Dependence of the mean nearest-neighbour distance of ZrHfBr3Cl3 (P31m) on pressure

For ZrHfBr3Cl3 (P31m), the pressure is sought that gives a mean nearest-neighbour distance of 2.570 Å to within 0.001 Å. Each setting is evaluated with PBE+D3(BJ) in VASP. Because the runs were restricted to 0, 0.5, 1, 1.5 and 2 GPa, intermediate settings are not considered here.

For the first run, at 1.5 GPa, the value obtained is 2.566 Å. It is known that pressure usually brings the atoms closer together. With the current value too low, the search therefore continues at 0.5 GPa, where the result is 2.572 Å. The last two runs, joined by a straight line, point to roughly 0.83 GPa. Since 1 GPa is the nearest setting available, it is calculated next and gives 2.569 Å. This lies within the tolerance, and the search ends.